Picking a candidate from films with (010) faces that contain boron by density of states near the Fermi level

Which of these 10 films with (010) faces that contain boron has a density of states near the Fermi level of 0.86 states/eV per atom, to within 0.02 states/eV per atom? We find out by calculating candidates one after another with PBEsol in the unnamed code. The mean nearest-neighbour distance for each candidate is already known from earlier calculations:

| candidate | crystal structure | film | mean nearest-neighbour distance (Å) |
|---|---|---|---|
| TiNbB2(010) | Amm2 | 6.5 Å | 2.03 |
| Ti2BC(010) | P2_1/m | 9.1 Å | 1.98 |
| FeNiB(010) | Ima2 | 7.5 Å | 2.03 |
| ThWB4(010) | Cmmm | 4.8 Å | 2.04 |
| FeNiB2(010) | Amm2 | 5.7 Å | 1.90 |
| Co3B(010) | Pnma | 9.8 Å | 1.99 |
| Fe2CoNi3B3(010) | – | 8 Å, Co at the surface | 2.03 |
| Lu2AlGaB8(010) | Amm2 | 13.8 Å | 1.95 |
| Fe2CoNi3B6(010) | – | 9 Å, Co at the surface | 1.92 |
| ThReB4(010) | Cmmm | 14.3 Å | 2.02 |

Earlier work on films with (010) faces that contain boron gives a useful rule of thumb: larger mean nearest-neighbour distance, mostly higher density of states near the Fermi level. That is what steers the next pick.

For the first candidate, TiNbB2(010), the density of states near the Fermi level is 0.77 states/eV per atom. Too low. Next is ThWB4(010), whose mean nearest-neighbour distance is larger at 2.04 Å, and it gives 0.87 states/eV per atom. This crystal fits the requirement, which wraps up the search after two runs.